The question here is which of 11 crystals of space group P2_1 has a band gap of 4.52 eV, within 0.20 eV. The band gap is calculated with r2SCAN in VASP, for one candidate at a time. The crystal structures used here had been relaxed beforehand with PBEsol.

For guidance we have the mean atomic mass of each candidate, which is known in advance and given in the following table.

```
candidate  mean atomic mass (u)
NbAlO4                    30.65
Pd2TeSe3                  96.23
WMoSe6                    94.20
SiGeO4                    27.45
WMoS6                     59.02
WMoO6                     46.97
NaCaSiHO4                 19.52
YAlInN3                   45.45
TiSiO4                    23.32
AlGaInN3                  42.26
FeCoSi2                   42.74
```

Earlier results for crystals of space group P2_1 show that those with a higher mean atomic mass mostly have a smaller band gap. This guides the choice among the candidates.

We begin with FeCoSi2, for which the calculation gives 0.00 eV. Being too low, this points towards a lower mean atomic mass. The candidate TiSiO4, with a mean atomic mass of 23.32 u, gives 4.61 eV. With this value inside the tolerance, the crystal in question has been found.